## Finding the pressure that gives Na2Li2TeSe3 (P3m1) a target lattice parameter a

I look for the pressure that gives Na2Li2TeSe3 (P3m1) a lattice parameter a of 4.477 Å, within 0.004 Å. Method: PBE, run in Quantum ESPRESSO. I have no settings other than 0, 0.5, 1 and 1.5 GPa to work with.

Starting point 0 GPa. Result: 4.565 Å. The value so far is too high. Since pressure usually shortens the lattice parameters, I moved to 1 GPa, which gave 4.505 Å. Drawing a straight line through the last two results, I expect the target at about 1.47 GPa. At 1.5 GPa, the nearest setting, the result is 4.477 Å. That meets the target of 4.477 Å, and I end the search.